We search for the biaxial strain in the (0001) plane that brings the strain normal to the plane of LaLuO3 (P3m1) to 1.886 % within 0.200 %, using PBEsol in VASP. Runs are available at -1.6, -0.8, +0.8 and +1.6 % and at no other setting.

The first run, at +0.8 %, gives −0.917 %. The value so far is too low. Since a crystal that is stretched in a plane usually gets thinner across it, the search moves to −1.6 %, which gives 1.837 %. The result lies within the tolerance, which ends the search after two runs.